Determination of the strain along [0001] under uniaxial stress at which VMo2Si2N5 (R3m) attains a specified mean nearest-neighbour distance

The strain along [0001] under uniaxial stress at which the mean nearest-neighbour distance of VMo2Si2N5 (R3m) reaches 1.9812 Å, within 0.0005 Å, is sought. It is determined by calculations with PBEsol in the unnamed code. Calculations are available only at the settings -1.5, -0.75, 0, +0.75 and +1.5 %.

At 0 %, a value of 1.9760 Å is obtained. The current value being too low, the next setting is taken on the side indicated by the fact that stretching a crystal usually moves its atoms apart. At +0.75 %, 1.9786 Å is found. From a straight line through the two latest points, the target is expected at about +1.50 %. A run at +1.5 %, the nearest possible setting, gives 1.9812 Å. The result agrees with the target, 1.9812 Å, to within the tolerance. The search is therefore stopped.